# Crystals of three elements: search for a prescribed density

This section describes a search among 13 crystals of three elements for one whose density equals 2.71 g/cm³, within 0.10 g/cm³. Each candidate is calculated individually with PBE in the unnamed plane-wave code. The table below gives the known mean atomic mass of every candidate.

| candidate | structure | mean atomic mass (u) |
|---|---|---|
| Ga2SbN | R3m | 68.80 |
| ZrCrN2 | P-3m1 | 42.81 |
| Li2BSb | Heusler | 36.61 |
| Mn3GaP | Pm-3m | 53.10 |
| Y2InPb5 | I4/mmm | 166.08 |
| Li4MgBi3 | I4/mmm | 84.88 |
| Sr3YSi8 | R32 | 48.04 |
| Na2CdSi | F-43m | 46.62 |
| MgPbS2 | I4/mcm | 73.91 |
| BeHgS2 | P4/mmm | 68.43 |
| MgGeSb2 | Pna2_1 | 85.11 |
| Al2PN | P-4m2 | 24.74 |
| HgPbTe2 | R3m | 165.75 |

The selection of candidates is guided by earlier results for crystals of three elements, in which a higher mean atomic mass mostly goes with a higher density.

For Ga2SbN, the first crystal considered, the calculation gives 5.74 g/cm³. Since the result exceeds the target, the next candidate should have a lower mean atomic mass. Li2BSb, at 36.61 u, is selected and yields 4.00 g/cm³. The value lies above the target. The search therefore moves to Al2PN, whose mean atomic mass of 24.74 u is lower, and obtains 2.72 g/cm³. The value agrees with the target of 2.71 g/cm³ within the tolerance, so this crystal is the one being looked for.